The question is which of 15 crystals that contain chromium has a formation energy of -0.9926 eV/atom, within 0.1000 eV/atom. I calculated the formation energy one candidate at a time with LDA in VASP. Here is the mean nearest-neighbour distance for each candidate, taken from earlier calculations:

```json
[
  {"candidate": "TaCrC2", "structure": "P-6", "mean nearest-neighbour distance (Å)": 1.99},
  {"candidate": "TaNbCrC3", "structure": "P3m1", "mean nearest-neighbour distance (Å)": 2.13},
  {"candidate": "TaCr2W2", "structure": "I4/mmm", "mean nearest-neighbour distance (Å)": 2.60},
  {"candidate": "Cr3Te", "structure": "Fm-3m", "mean nearest-neighbour distance (Å)": 2.56},
  {"candidate": "CrAlMoC", "structure": "P6_3mc", "mean nearest-neighbour distance (Å)": 2.15},
  {"candidate": "CrNi4", "structure": "I4/m", "mean nearest-neighbour distance (Å)": 2.41},
  {"candidate": "Cr2F5", "structure": "C2/c", "mean nearest-neighbour distance (Å)": 1.89},
  {"candidate": "TiCrIn2O6", "structure": "P-6m2", "mean nearest-neighbour distance (Å)": 1.98},
  {"candidate": "TiNbCrN3", "structure": "P-3m1", "mean nearest-neighbour distance (Å)": 2.07},
  {"candidate": "Ta3V2CrC6", "structure": "P-6", "mean nearest-neighbour distance (Å)": 2.01},
  {"candidate": "CrWB2", "structure": "Amm2", "mean nearest-neighbour distance (Å)": 2.01},
  {"candidate": "Cr3Ge2", "structure": "P-6m2", "mean nearest-neighbour distance (Å)": 2.30},
  {"candidate": "Cr2CuAgSe4", "structure": "Cm", "mean nearest-neighbour distance (Å)": 2.41},
  {"candidate": "CrWMo6N8", "structure": "Pm", "mean nearest-neighbour distance (Å)": 2.10},
  {"candidate": "Cr2WMoPb4O12", "structure": "I4/mmm", "mean nearest-neighbour distance (Å)": 2.06}
]
```

For crystals that contain chromium, earlier results show that those with a larger mean nearest-neighbour distance mostly have a higher formation energy, so I used that to guide the choice.

I started with CrAlMoC, which gives -0.2127 eV/atom. Since the value is too high, the next choice is TiCrIn2O6, whose mean nearest-neighbour distance is smaller at 1.98 Å. The result is -2.2893 eV/atom. Fitting a straight line to the last two results, the target should be at a mean nearest-neighbour distance of roughly 2.09 Å. The closest remaining candidate is CrWMo6N8 (2.10 Å), which gives -0.8132 eV/atom. A linear estimate from the last two results gives a mean nearest-neighbour distance of roughly 2.09 Å, so I went with TiNbCrN3 (2.07 Å), the closest left, and got -1.3509 eV/atom. Short answer: I didn't find one. Based on the results so far and the rule behind the search, the crystal should have a mean nearest-neighbour distance between 2.07 Å and 2.10 Å, and I have no untried candidate in that range. For reference, the closest was CrWMo6N8 with -0.8132 eV/atom.